### Finding the strain along [010] under uniaxial stress that gives WMo3N4 (C2/m) a wanted mean nearest-neighbour distance

At which strain along [010] under uniaxial stress does the mean nearest-neighbour distance of WMo3N4 (C2/m) reach 2.1603 Å, within 0.0006 Å? To answer this, calculations with PBEsol in VASP 6.6.1 are run at several settings. A run is possible at each of -3, -1.5, 0, +1.5 and +3 %, and these are the only settings we can use.

We begin at 0 %, where the calculation yields 2.1581 Å. The result up to this point is too low. It is known that stretching a crystal usually moves its atoms apart, so the setting has to be shifted accordingly, and with +1.5 % the calculation gives 2.1606 Å.

This meets the target of 2.1603 Å within the tolerance, and so the search is finished. An interpolation between the runs places the setting for exactly 2.1603 Å at about +1.32 %.